The aim here is to find which of 12 crystals of space group I-4 that contain oxygen has a band gap of 5.7 eV within 0.2 eV, calculating the band gap with LDA in GPAW 26.7.0 for one candidate at a time. For each candidate, the mean nearest-neighbour distance is already known from previous calculations and is shown below.

```
candidate  mean nearest-neighbour distance (Å)
GaPO4                                    1.594
BaMo2PbO8                                1.894
AlPO4                                    1.568
Zr2HfGeO8                                1.930
BPO4                                     1.468
YTaSiGeO8                                1.784
Zr2SiGeO8                                1.784
SiO2                                     1.618
BeSO4                                    1.496
SnSiO4                                   1.678
SiGeO4                                   1.649
YTaSi2O8                                 1.734
```

The choice of candidates was guided by a trend seen earlier for crystals of space group I-4 that contain oxygen: where the mean nearest-neighbour distance is larger, the band gap is mostly smaller.

For SiGeO4, the first candidate, the calculated band gap is 4.7 eV.

As the result falls short of the target, AlPO4, with a smaller mean nearest-neighbour distance of 1.568 Å, is calculated next and gives 5.7 eV.

This is the crystal the search was looking for, so no further candidates were examined.